A computational search of crystals that contain silver for a specified product of resistivity and mean free path

Using r2SCAN in the unnamed code, we calculate the product of resistivity and mean free path of 11 crystals that contain silver in sequence until one reaches 13.9 ×10⁻¹⁶ Ω m² within 0.3 ×10⁻¹⁶ Ω m². Previous calculations provide the following values of volume per atom for the candidates:

| candidate | structure | volume per atom (Å³) |
|---|---|---|
| TiAl2Ag | P4/mmm | 16.13 |
| Ag2AuSn | P-6m2 | 19.49 |
| AgAu2Sn | P-6m2 | 21.71 |
| AgPt5 | P4/mmm | 15.58 |
| AgIr | WC type | 15.57 |
| TiAlAg | I4mm | 16.26 |
| GaCuAg | P3m1 | 15.02 |
| AgRh3 | P4/mmm | 14.59 |
| AgPtMo2 | Pmm2 | 15.55 |
| Ag3Pd | Cu3Au type | 16.60 |
| Cu2AgRu | P3m1 | 13.59 |

For crystals that contain silver, a larger product of resistivity and mean free path has mostly been found together with a larger volume per atom, and the selection relies on this.

For TiAlAg, the first candidate, the product of resistivity and mean free path comes out as 16.0 ×10⁻¹⁶ Ω m². This is too high, so a crystal with a smaller volume per atom follows: AgRh3, with 14.59 Å³. It gives 6.4 ×10⁻¹⁶ Ω m². The last two results, joined by a straight line, point to a volume per atom of roughly 15.89 Å³. TiAl2Ag, with 16.13 Å³, is nearest among those left and returns 13.7 ×10⁻¹⁶ Ω m². This crystal meets the target of 13.9 ×10⁻¹⁶ Ω m² within the tolerance, so the search stops here.